Worked example: choosing from crystals of three elements by density

Worked exercise: from a list of 10 crystals of three elements, identify one with a density of 7.85 g/cm³, give or take 0.10 g/cm³. The calculations use TPSS in VASP 6.6.1 and are done one by one.

We start from the following table, which gives the known mean atomic mass of each candidate.

```
candidate                 mean atomic mass (u)
SiGe3Sn2 (P3m1)                          80.57
Al5Ni4Cu (P4/m)                          43.32
Cd3Te2Se (Imm2)                         111.90
KMgF3 (cubic perovskite)                 24.08
Al2NiRu (Cmmm)                           53.43
Sc3AlN4 (R-3m)                           27.23
Ti3TaSi4 (Pmmm)                          54.61
AlB3N4 (P-43m)                           14.43
In2AgSn2 (Fmm2)                         114.99
SrCaO2 (P4/mmm)                          39.92
```

Previous results for crystals of three elements suggest that a higher mean atomic mass generally accompanies a higher density. The choice of candidate is guided by this. We begin with Ti3TaSi4, and its density is found to be 6.22 g/cm³. Too low, so a higher mean atomic mass is wanted. We take Cd3Te2Se (111.90 u), which yields 5.49 g/cm³. The value for Cd3Te2Se lies further from the target than before. The mean atomic mass is evidently not all that counts, and we proceed. Since the value is too low, we choose In2AgSn2, with a higher mean atomic mass of 114.99 u, and obtain 7.79 g/cm³. This is the crystal that meets the target of 7.85 g/cm³, and we stop after three runs.